**Search among crystals that contain zinc for a specified entropy at 298 K**

This section describes a search among 9 crystals that contain zinc for an entropy at 298 K of 21.43 J/(K·mol of atoms) (tolerance 0.80 J/(K·mol of atoms)). Candidates were calculated sequentially with PET-OMAD-S in UPET. The table below gives the mean nearest-neighbour distance of each candidate, taken from earlier calculations.

| candidate | structure | mean nearest-neighbour distance (Å) |
|---|---|---|
| Zn2CdTeSe2 | P3m1 | 2.4919 |
| ZnPt | P4/mmm | 2.6510 |
| Ba2ZnWO6 | Fm-3m | 2.1359 |
| YZn5 | P6/mmm | 2.6286 |
| MgZn2S3 | P3m1 | 2.3374 |
| K2MgZnF6 | Fm-3m | 2.1651 |
| ZnAu | CsCl type | 2.7068 |
| MgZn3O4 | Pm-3m | 2.1276 |
| MgZnO2 | Cm | 1.9689 |

Among crystals that contain zinc, a larger mean nearest-neighbour distance has in earlier results mostly gone with a higher entropy at 298 K. The selection of candidates was guided accordingly.

1. The calculation for MgZn2S3, the first candidate, gives 28.65 J/(K·mol of atoms).
2. The value lies above the target. The next candidate, MgZn3O4, has a smaller mean nearest-neighbour distance of 2.1276 Å and yields 21.35 J/(K·mol of atoms).

This is the crystal sought, identified after two runs.